We have 11 crystals of space group P2/m to choose from. We want one with a density of 4.6 g/cm³, give or take 0.2 g/cm³. Each candidate is calculated in turn with PBE in VASP. The table below gives the known mean atomic mass of each candidate.

| candidate | mean atomic mass (u) |
|---|---|
| AlCu2Ag3 | 79.61 |
| YAl5N6 | 25.65 |
| Rb2Cd8AsP5 | 81.25 |
| Si3C | 24.07 |
| Al4InPb | 71.66 |
| Zr5TiV2C4N4 | 44.37 |
| ZrSi2GeO8 | 29.00 |
| OsMoTe2Se2 | 116.55 |
| Si3SnO8 | 27.58 |
| YSc2AlN4 | 32.73 |
| Cu4SiSnO8 | 37.78 |

Earlier results give us a rule of thumb for crystals of space group P2/m. When the mean atomic mass is higher, the density is mostly higher too. This guides which candidate we try.

We begin with Si3C and get 2.6 g/cm³. That is too low. So next we pick a crystal with a higher mean atomic mass: Zr5TiV2C4N4, at 44.37 u. It gives 6.5 g/cm³. Using a straight line through the last two results, we aim for a mean atomic mass near 34.48 u. The best match left is YSc2AlN4, at 32.73 u. It gives 4.6 g/cm³. This is the crystal we were looking for.